At which pressure does the volume per atom of Cu6RhIr (P-6m2) come to 11.53 Å³, within 0.03 Å³? Calculations with PBEsol in GPAW are used to answer this. Runs can be performed at 0, 4, 8 and 12 GPa, and at no other setting.

A first calculation at 0 GPa gives 12.16 Å³. It is known that pressure lowers the volume per atom. As the value was too high, the search moved to 8 GPa, and the result was 11.72 Å³. A straight line through the last two runs reaches the target at about 11.5 GPa. The nearest available setting is 12 GPa, which gives 11.54 Å³. This is within the tolerance, and the search was stopped after three runs.

The following table summarizes every run described in the text, in the sequence in which it was performed.

```
pressure (GPa)  volume per atom (Å³)
0                              12.16
8                              11.72
12                             11.54
```